Among 10 crystals that contain cadmium, a crystal with a volume per atom of 34.82 Å³, to within 0.90 Å³, was sought. Candidates were calculated one after another with SevenNet-0, using SevenNet 0.13.0.

The table below gives the known mean atomic mass of each candidate.

```
candidate          mean atomic mass (u)
MgCdTe2 (P-4m2)                   97.98
LiMg2Cd3O8 (R3m)                  37.20
ZnCd2HgS4 (P1)                    77.38
Cd5Te4Se (R3m)                   115.14
Zn4CdO5 (Cm)                      45.39
TiCdSO2 (P4/mmm)                  44.87
Zn4CdO5 (I-4m2)                   45.39
NdCdPd (P-62m)                   121.02
CrCdSe2 (R3m)                     80.59
Cs3CdBr5 (I4/mcm)                101.18
```

The choice of candidates was guided by earlier results for crystals that contain cadmium, in which the volume per atom was mostly larger where the mean atomic mass was higher.

The first calculation, for TiCdSO2, yielded 14.75 Å³. Being too low, the result led to the choice of Cs3CdBr5, a crystal with a higher mean atomic mass of 101.18 u, which yielded 43.72 Å³. A straight line through the last two results put the target at a mean atomic mass of about 83.88 u. Of the candidates left, CrCdSe2 came nearest, at 80.59 u, and it gave 27.14 Å³. By a linear estimate from the two latest results, the target corresponds to a mean atomic mass of about 90.13 u. The closest remaining candidate, MgCdTe2 at 97.98 u, yielded 35.38 Å³. This crystal satisfied the requirement of 34.82 Å³, and the search closed after four runs.